Goal: find the strain along [0001] under uniaxial stress at which AuSn (NiAs type) has a transverse strain of 0.43 %, give or take 0.04 %. Method: r2SCAN in VASP 6.6.1. Calculations were possible at -1.5, -0.75, +0.75 and +1.5 %, and at no other settings.

At +0.75 % the result is -0.21 %. A crystal that is stretched in one direction usually shrinks across it. Given that the value is too low, -1.5 % is the sensible next setting, and it gives 0.44 %. That meets the target of 0.43 % within the tolerance. The search is finished.